### Setting the volume per atom of Si2Ge (C2/m) through the choice of biaxial strain in the (001) plane

Task: find the biaxial strain in the (001) plane at which Si2Ge (C2/m) has a volume per atom of 21.81 Å³ ± 0.09 Å³, using PW91 in SIESTA 5.4.2. Calculations are limited to the settings -3, -1.5, 0, +1.5 and +3 %.

The first run, at +3 %, gives 22.74 Å³.

The current result is too high. Because stretching a crystal usually gives it more volume, the step goes to 0 %. It gives 21.78 Å³. The result is close enough to 21.81 Å³, and the search ends here.